Our aim was to identify, among 12 crystals of three elements, a crystal with a Young's modulus of 44.92 GPa to within 9.00 GPa. Each candidate's Young's modulus was calculated in turn with PET-OMat-S in UPET 0.3.1. Previous calculations provide the volume per atom for all candidates, which are summarised in the table that follows.

```
candidate     structure  volume per atom (Å³)
Li2MnSn         Heusler                 16.73
AlCo3Cu            P2/m                 11.63
Co3PdPt3             R3                 13.77
HfGeO4             Cmmm                 11.26
PdPtGe2          Pmc2_1                 16.75
VPdSi2           Pmc2_1                 14.44
Ni2CuMo           P-6m2                 12.45
HfVSi      half-Heusler                 19.03
Al4BiSb3             Cm                 31.06
RuOsP4           P2_1/c                 14.86
FeNi2Mo          P4/mmm                 12.24
CuAg2O2            R-3m                 12.47
```

The selection was guided by the trend seen earlier for crystals of three elements, in which a larger volume per atom mostly comes with a lower Young's modulus.

1. A first calculation, for HfGeO4, yielded a Young's modulus of 272.61 GPa.
2. With the value above the target, we moved to HfVSi, whose volume per atom of 19.03 Å³ is larger, and found 39.78 GPa.

That matches the target of 44.92 GPa, and the search was complete.